## Screening crystals of space group C2/m by mean nearest-neighbour distance

Using r2SCAN in the unnamed plane-wave code, I calculate the mean nearest-neighbour distance of one candidate at a time until one of 11 crystals of space group C2/m reaches 2.579 Å, within 0.030 Å.

For every candidate I already know the mean atomic mass, as the following table shows.

| candidate | mean atomic mass (u) |
|---|---|
| Y2Sc2InN5 | 45.3 |
| Mg5SeS4 | 32.9 |
| ZnSnO2 | 54.0 |
| VW3Si6Ge2 | 76.4 |
| Ag2Au3Sn | 154.2 |
| Hf6C5N | 95.4 |
| TaCo5 | 79.3 |
| Li3InCo2O6 | 29.1 |
| CdSn2O3 | 66.3 |
| HfW2Si6 | 79.4 |
| SnPb3Se4 | 132.0 |

Among crystals of space group C2/m, a higher mean atomic mass mostly goes with a larger mean nearest-neighbour distance, as earlier results show. This tells me which candidate to try. I begin the search with SnPb3Se4 and obtain a mean nearest-neighbour distance of 3.046 Å. Too high, so the next candidate should have a lower mean atomic mass. I pick VW3Si6Ge2, with 76.4 u, which gives 2.589 Å. This is the crystal I was looking for, so the search ends here.